Which of 15 crystals of space group Immm has a longitudinal speed of sound of 4.328 km/s, within 0.200 km/s? The longitudinal speed of sound is calculated with PET-OMAD-S in UPET, one candidate at a time.

Earlier calculations give the following volume per atom for the candidates.

```
candidate  volume per atom (Å³)
Ti2VC3                      9.5
HfTa2C3                    11.3
TiTa2C3                    10.6
Al8RuOs3                   13.8
Ti3CN2                      9.5
HfTa6C7                    11.1
WSi3O8                      8.8
TaVB4                       8.4
ZrTa2C3                    11.4
CuAu3Sn2                   18.8
Ca2MgPd2                   22.0
Zr2HfN3                    11.6
Sn3SbAs2                   24.9
Sc2HfN3                    11.2
Hf2TaC3                    11.7
```

Guide for crystals of space group Immm, from earlier results: a larger volume per atom mostly comes with a lower longitudinal speed of sound.

1. Ti3CN2 is run first and yields 9.841 km/s.
2. That is too high, so a crystal with a larger volume per atom is next: Sn3SbAs2, at 24.9 Å³. It gives 3.711 km/s.
3. A straight line through the last two results puts the target at a volume per atom of about 23.3 Å³. Of those left, Ca2MgPd2 comes nearest (22.0 Å³) and gives 4.381 km/s.

The match to 4.328 km/s identifies this crystal as the one sought. Three runs were made in all.